## Which of the crystals of space group P3m1 that contain phosphorus reaches the wanted minimum direct gap

Out of 16 crystals of space group P3m1 that contain phosphorus, one with a minimum direct gap of 0.9 eV is sought, within 0.1 eV. Each candidate is calculated in turn with PBEsol in the unnamed plane-wave code. Previous calculations provide the volume per atom for all candidates:

```
candidate    volume per atom (Å³)
In6AsP5                     25.83
Sc4InBP6                    21.56
AlIn5As3P3                  25.83
AlGa2In3P6                  22.75
AlGaSbP                     24.23
AlIn2P3                     23.65
Al2Ga4As3P3                 21.43
Al6Sb2AsP3                  23.54
Al2GaInP4                   21.54
AlGa2AsP2                   21.03
AlGa3P4                     20.20
Ga4AsP3                     20.71
Al3Sb2P                     26.05
Al3As2P                     22.02
Al2In4As5P                  25.84
Al2InSbP2                   24.76
```

In crystals of space group P3m1 that contain phosphorus, as earlier results show, the minimum direct gap mostly falls as the volume per atom rises: a larger volume per atom goes with a smaller minimum direct gap. This guides the search. For a start, Sc4InBP6 is taken. Its minimum direct gap is 0.4 eV. The value lies below the target, so the next candidate needs a smaller volume per atom. Ga4AsP3, with 20.71 Å³, gives 0.9 eV. This crystal meets the target, which ends the search after two runs.